Among 11 sheets that contain tellurium, the aim is to find one whose interlayer binding energy is 0.419 J/m², within 0.010 J/m². Each candidate is calculated in turn with PBE+D3(BJ) using VASP 6.6.1.

The table below lists the layer spacing of every candidate, taken from earlier calculations.

| candidate | form | layer spacing (Å) |
|---|---|---|
| NbTeSe | parallel, Se over a hollow | 6.523 |
| InSbTeSe2 | parallel, Te over In | 9.676 |
| SiTe2 | parallel, Te over a deeper Te | 6.596 |
| Sc2Te2Se | turned 180°, Te over Se | 10.347 |
| HfTeSe | parallel, Te over Se | 7.038 |
| BiSbTeSe2 | parallel, Se over Te | 9.638 |
| HfTe2 | turned 180°, Te over Hf | 6.758 |
| TaTeS | turned 180°, S over Te | 6.886 |
| BiSbTe2S | parallel, Te over Sb | 10.021 |
| MoTeS | parallel, Te over a hollow | 6.372 |
| BiSbTe2Se | turned 180°, Te over Bi | 10.060 |

Earlier results for sheets that contain tellurium show that those with a larger layer spacing mostly have a lower interlayer binding energy. This guides the choice of the next candidate.

The first candidate is MoTeS, with an interlayer binding energy of 0.589 J/m². The result is above the target. The next candidate, BiSbTeSe2, has a larger layer spacing of 9.638 Å and gives 0.417 J/m². This is the crystal the search was looking for, found after two runs.